**Targeting a specified density in Au (fcc) through control of share of Au replaced by Ag**

Calculations with PBE, performed in VASP, are used to determine the share of Au replaced by Ag at which the density of Au (fcc) equals 10.134 g/cm³ to within 0.400 g/cm³. Within this study, a crystal can be evaluated at 0, 25, 50, 75 and 100 % only.

The first run, at 0 %, gives 18.232 g/cm³. The first run lay at the limit of the available settings, and its value is too high. Of the settings left, 50 % is taken next. The result is 14.225 g/cm³. Although the change was in the right direction, the target was not reached. Continuing to 100 % yields 10.053 g/cm³. This value satisfies the tolerance, and the search therefore ends.